At which strain along [010] under uniaxial stress does the volume per atom of WMo5N6 (C2/m) reach 9.77 Å³, within 0.01 Å³? This was determined with PET-OMAD-S calculations in UPET. Runs are restricted to -2, -1, 0, +1 and +2 %.

The search begins at 0 %, where the result is 9.81 Å³. So far the result is too high, and stretching a crystal usually gives it more volume. The search therefore moves to -2 %, where the value is 9.72 Å³. Next, -1 % is chosen as the available setting nearest to -0.9 %, where a straight line through the last two results meets the target. It gives 9.77 Å³. This lies within the tolerance, so the search ends here.